## Screening crystals of three elements for a specified band gap

The aim here is to identify, among 10 crystals of three elements, a crystal whose band gap equals 1.007 eV within 0.040 eV. Candidates are calculated one after another with PBE+D3(BJ) in GPAW 26.7.0. Prior to these calculations, all structures were relaxed with PBEsol.

For each candidate, the mean atomic mass is already available and is listed below.

| candidate | mean atomic mass (u) |
|---|---|
| GaInSb2 (R3m) | 107.02 |
| GeSnO4 (P2_1/c) | 42.56 |
| HgPbTe2 (P4/mmm) | 165.75 |
| In3Ag6Au5 (P3m1) | 141.18 |
| LiSbTe2 (P-3m1) | 95.97 |
| HgPbSe2 (P4/mmm) | 141.43 |
| MgZn3O4 (Amm2) | 35.56 |
| GaIn3O6 (Pm) | 51.02 |
| Al4BiSb3 (Pmm2) | 85.27 |
| In4AsP3 (P-43m) | 78.39 |

The choice is guided by a trend in earlier results for crystals of three elements: those with a higher mean atomic mass mostly show a smaller band gap.

For In3Ag6Au5, the first candidate, the calculation yields 0.000 eV. Being too low, this value points to a crystal with a lower mean atomic mass. GaIn3O6, with 51.02 u, is calculated next and gives 0.947 eV. Drawing a straight line through the two most recent results, the target corresponds to a mean atomic mass of approximately 45.31 u. The closest remaining candidate is GeSnO4, at 42.56 u, which gives 1.010 eV. The result matches the target of 1.007 eV, so this crystal is the one sought.